Finding a target degree of spin polarisation near the Fermi level among crystals that contain tellurium

This section describes a search among 10 crystals that contain tellurium for a degree of spin polarisation near the Fermi level of 77 %, allowing 3 %. Candidates are calculated one at a time with LDA in SIESTA. Earlier calculations provide the volume per atom of every candidate. These values are collected in the following table.

\begin{tabular}{lrr}
\hline
candidate & structure & volume per atom (Å³) \\
\hline
VCrTe4 & P2/m & 24.05 \\
VSbTe4 & P-6m2 & 26.27 \\
VTe2 & CdI2 type & 23.52 \\
FePdTe2Se2 & P2/m & 20.91 \\
RbMnTe2 & I-4m2 & 31.38 \\
V3Te4 & C2/m & 21.09 \\
ZnFeTe2 & R3m & 25.70 \\
VPtTe4 & P2/m & 24.84 \\
VMoTe2Se2 & P-6m2 & 21.67 \\
Cr2TeSe & P4mm & 19.15 \\
\hline
\end{tabular}

Among crystals that contain tellurium, a larger volume per atom mostly goes with a higher degree of spin polarisation near the Fermi level, as earlier results show. This tells us which candidates to try first.

Our first calculation is for FePdTe2Se2, and the result is 50 %. Since the value is too low, we choose VCrTe4, which has a larger volume per atom of 24.05 Å³. The calculation yields 67 %. Drawing a straight line through the last two results, we expect the target near a volume per atom of 25.90 Å³. The closest remaining candidate is ZnFeTe2 (25.70 Å³), which yields 78 %. With this value inside the tolerance, the search is complete after three runs, and this crystal is the one sought.